We want the minimum optical phonon frequency of KNbO3 (R3m) to come to 167 cm⁻¹, within 1 cm⁻¹, and ask which biaxial strain in the (0001) plane achieves this. The answer comes from PET-OMAD-S calculations in UPET 0.3.1. Only the settings -0.8, 0, +0.8 and +1.6 % are open to calculation, and no values in between can be tried.

At 0 %, the starting point, the result is 174 cm⁻¹.

The value is too high, but from one run we cannot tell the direction. So we try +0.8 %, which gives 167 cm⁻¹. This is within the tolerance, and the search ends here after two runs.